To find a crystal with a band gap of 2.655 eV, within 0.200 eV, among 14 crystals that contain zinc, we calculate the band gap of the candidates one by one, with PBE0 in VASP. The crystal structures were relaxed beforehand with PBE.

We already know the mean atomic mass of all candidates, as follows.

```
candidate,structure,mean atomic mass (u)
ZnSnPb4Te6,P-3m1,148.2
Mg2ZnHgTe4,R3m,103.1
SrMgZnN2,P2/c,41.1
MgZn5S6,P3m1,45.3
ZnCdP2O7,C2,32.0
Mg5ZnO6,C2/m,23.6
MgZn3TeSe2S,Pm,67.3
ZnTl2I4,P2_1,140.2
MgZnCdO3,P3m1,41.7
ZnCd2Te3,I-4m2,112.2
Zn3CdO4,P-43m,46.6
Y4MgZnSe8,F-43m,76.9
ZnCr2O4,spinel,33.3
Mg2ZnCdO4,R3m,36.3
```

Earlier results for crystals that contain zinc show that those with a higher mean atomic mass mostly have a smaller band gap, and this guides the choice.

Our first choice is ZnCr2O4. The result is 4.894 eV.

That is too high, so we turn to a crystal with a higher mean atomic mass: Mg2ZnHgTe4, whose mean atomic mass is 103.1 u. It gives 1.940 eV.

Treating the last two results as lying on a straight line, we expect the target near a mean atomic mass of 86.2 u. We take Y4MgZnSe8, whose mean atomic mass of 76.9 u is closest, and get 2.283 eV.

If we draw a straight line through the last two results, the target falls at a mean atomic mass of roughly 48.5 u. The closest candidate left is Zn3CdO4, at 46.6 u, which yields 2.541 eV.

So this is the crystal in question, and no further candidates need to be checked.